The question is which pressure gives Ba2TaBiO6 (P4/mmm) a lattice parameter a of 4.263 Å, to within 0.006 Å, and it is answered by PBE calculations in VASP. Here the available settings are 0, 3, 6 and 12 GPa, and results exist for no others.

We begin at 0 GPa and obtain 4.331 Å.

We know that pressure usually shortens the lattice parameters. With the value so far too high, this tells us to continue with 6 GPa, and that run yields 4.265 Å. That is close enough to the target, and the search is complete after two runs.